This record follows a search for the biaxial strain in the (0001) plane that brings the minimum direct gap of ZrSnO4 (P-3m1) to 2.58 eV, within 0.03 eV. All runs used PBE+D3(BJ) in GPAW. Keep in mind that runs exist for -1.5, -0.75, 0, +0.75 and +1.5 % only.

The search begins with a run at 0 %. The result is 2.44 eV.

Too low. Since one point says nothing about the direction, we make a second run at -1.5 %, which gives 2.72 eV.

A straight line through the two latest points meets the target at roughly -0.75 %, so the next run is at the nearest available setting, -0.75 %. It yields 2.58 eV.

This meets the target within the tolerance. In total the search took three runs.